The volume per atom of AlH3 (R-3c) is to be brought to 6.10 Å³, within 0.10 Å³, by a suitable choice of pressure. The calculations use PBEsol in VASP. Only the settings 0, 5, 10, 15 and 20 GPa are available for runs.

Starting at 0 GPa, the calculation gives 7.98 Å³. It is known that pressure lowers the volume per atom. As the value obtained so far is too high, the search moves to 5 GPa, and the result there is 7.19 Å³. A straight line through the last two runs reaches the target at about 11.9 GPa. The nearest available setting is 10 GPa, which gives 6.70 Å³. The last two results, joined by a straight line, reach the target at about 16.1 GPa. A run at 15 GPa, the nearest setting, gives 6.35 Å³. Drawing a straight line through the two latest points puts the target at roughly 18.6 GPa. At 20 GPa, the nearest available setting, the result is 6.06 Å³. This is close enough to the target to fall within the tolerance, and the search finishes with five runs.